Calculations with PBEsol in VASP are made one candidate at a time to find which of 11 crystals that contain lithium has a formation energy of -2.3563 eV/atom, within 0.1000 eV/atom. For every candidate, the mean atomic mass is known in advance, as listed here.

| candidate | structure | mean atomic mass (u) |
|---|---|---|
| LiCu2Sb2 | I4/mmm | 75.51 |
| LiAlPBr | P6_3mc | 36.20 |
| Li2FeP2Se6 | P312 | 55.05 |
| LiAl2Ag2 | P4/nmm | 55.33 |
| LiSc3 | Cu3Au type | 35.45 |
| BaLi2MgAs2O8 | P-3 | 32.38 |
| Li4ZnRh2Pb | R3m | 63.27 |
| LiTaGaS4 | Imma | 55.12 |
| Li2NbVO6 | Amm2 | 25.37 |
| Na3Li2F5 | R-3m | 17.78 |
| NaLi3Ge8N12 | Cm | 33.04 |

The choice of candidates follows a trend seen in earlier results for crystals that contain lithium, where a higher mean atomic mass mostly goes with a higher formation energy.

1. The first candidate is Li2FeP2Se6, with a calculated formation energy of -0.4241 eV/atom.
2. The result is too high. The next candidate, Na3Li2F5, has a lower mean atomic mass (17.78 u) and gives -2.7811 eV/atom.
3. A straight line through the last two results puts the target at a mean atomic mass of about 24.50 u. Of the remaining candidates, Li2NbVO6 comes nearest (25.37 u) and gives -2.4210 eV/atom.

The result agrees with the target of -2.3563 eV/atom within the tolerance. The search ends with this crystal.